Using the share of Te replaced by Bi to bring the lattice parameter a of CdCu2GeTe4 (I-42m) to a wanted value

Suppose we need CdCu2GeTe4 (I-42m) with a lattice parameter a of 6.1516 Å, within 0.0009 Å. Which share of Te replaced by Bi achieves this? Calculations with PET-OMAD-S in UPET will tell. Calculations are available only at the following settings: 0, 3.12, 5 and 12.5 %.

Starting at 3.12 %, the calculation yields 6.1474 Å. One run cannot show whether to increase or decrease the setting, and the value is too low. At 5 % we obtain 6.1519 Å. With this result inside the tolerance, the search ends after two runs.